Among 8 crystals with the half-Heusler structure, we look for a lattice parameter a of 6.4627 Å, to within 0.0400 Å, running r2SCAN+D3(BJ) in the unnamed code for one candidate after another.

Listed below: the known mean atomic mass of all candidates.

\begin{tabular}{lr}
\hline
candidate & mean atomic mass (u) \\
\hline
CeSeO & 78 \\
CeTeO & 95 \\
MgHgBi & 145 \\
CeSO & 63 \\
MgCuBi & 99 \\
LiCuS & 34 \\
LiMgBi & 80 \\
LiZnP & 34 \\
\hline
\end{tabular}

Guiding the choice is a trend from earlier results for crystals with the half-Heusler structure: those with a higher mean atomic mass mostly have a larger lattice parameter a. The first candidate is CeSO, and its lattice parameter a comes out as 6.0594 Å. With the value too low, CeTeO is tried next for its higher mean atomic mass of 95 u. Result: 6.6841 Å. Drawing a straight line through the last two points suggests a mean atomic mass of roughly 84 u, so LiMgBi (80 u) is next. It gives 6.4394 Å. That matches the target of 6.4627 Å, so this is the crystal the search was looking for. Total: three runs.